Search for a specific Debye temperature among crystals that contain indium

Which of the 10 crystals that contain indium has a Debye temperature within 10.00 K of 550.66 K? I calculated the candidates in turn with SevenNet-l3i5, using SevenNet 0.13.0.

Each candidate's mean atomic mass, which was available beforehand, is given below.

```
candidate    structure  mean atomic mass (u)
MgGa3InCdO8        R3m                 42.05
GaInSe2         P4/mmm                 85.62
Ba2NbInO6       P4/mmm                 57.84
ScInN2            Pmm2                 46.95
LuGa2InO6        P-3m1                 52.52
Ga4In2As3P3         Cm                 68.85
MnGaInO4           R3m                 43.35
VInSi2O8         I-4m2                 29.16
AlIn5P6             Cm                 65.58
ScInSiGeO7          C2                 33.86
```

For crystals that contain indium, previous results indicate that the mean atomic mass and the Debye temperature tend to move in opposite directions: where the mean atomic mass is higher, the Debye temperature is mostly lower. This informs the order of candidates.

Starting with MgGa3InCdO8, the result is 451.16 K.

The value is too low. Moving to a lower mean atomic mass, the next candidate was VInSi2O8, with 29.16 u, and it gave 556.87 K.

This crystal is accordingly the one that was being looked for, and no further candidates need to be examined.